For LuY3O6 (R3), the biaxial strain in the (0001) plane was sought at which the band gap equals 4.0 eV, within 0.1 eV. The answer was obtained from PBE calculations in GPAW. Calculations are restricted to the settings 0, +1.2, +2.4 and +3.6 %, and no others can be run.

First, a run at 0 % was made, giving 4.5 eV.
Since the first run already used an extreme setting and its value came out too high, the search could only continue in one direction. The next run was made at +1.2 %, which gave 4.3 eV.
This moved toward the target but not far enough, and the next run was made further on, at +2.4 %. It gave 4.0 eV.
This agrees with the target of 4.0 eV within the tolerance. In total, three runs were made.

All runs described above are listed below in the order in which they were made.

```
strain (%)	band gap (eV)
0	4.5
1.2	4.3
2.4	4.0
```